The search covers 12 crystals that contain oxygen, with the aim of finding a longitudinal speed of sound of 8.1 km/s (tolerance 0.2 km/s). Candidates were calculated one after another with MACE-MPA-0 in MACE 0.3.16.

The volume per atom of each candidate, taken from earlier calculations, is listed below.

```
candidate           volume per atom (Å³)
Mg2ZnCuO4 (Amm2)                   12.74
MgZnCd2SO3 (Pm)                    17.12
Ta3NbAl4O16 (Immm)                 10.64
BaSn2PbO6 (P4/mmm)                 14.33
BaLiCuO2 (Imma)                    16.43
NaZr2BiO6 (R3)                     14.23
BaNaCePO6 (F-43m)                  12.97
ZnSiO3 (R3c)                        8.73
LaYTa2O8 (P2)                      13.44
La5YO9 (P3m1)                      16.09
YAl2InO6 (P-3m1)                   11.68
LuYSi2O7 (C2/m)                    13.07
```

For crystals that contain oxygen, earlier results indicate that the longitudinal speed of sound tends to be lower when the volume per atom is larger. This was used to select the next candidate.

The first candidate is La5YO9, with a longitudinal speed of sound of 4.8 km/s. The value lies below the target. Ta3NbAl4O16, whose volume per atom is smaller at 10.64 Å³, was calculated next and gives 7.3 km/s. A straight line through the last two results puts the target at a volume per atom of about 8.90 Å³. Of the remaining candidates, ZnSiO3 (8.73 Å³) comes nearest and gives 8.5 km/s. The search ended without a match. From the results obtained and the selection rule, the target crystal is expected to have a volume per atom between 8.73 Å³ and 10.64 Å³, but none of the untried candidates falls in this interval. The closest value was obtained for ZnSiO3, at 8.5 km/s.